For TaAlO4 (Cmmm), we searched for the pressure at which the mean nearest-neighbour distance equals 1.911 Å to within 0.002 Å, using PBEsol as implemented in VASP. Runs could be performed only at 0, 3, 6 and 9 GPa.

A first run at 0 GPa gives 1.942 Å.

At this point the value is too high. It is known that pressure usually brings the atoms closer together. Following this, we chose 3 GPa, which gives 1.931 Å.

A straight line through the last two runs reaches the target at about 8.5 GPa. The nearest available setting is 9 GPa, which gives 1.910 Å.

The result falls within the tolerance, which completes the search after three runs.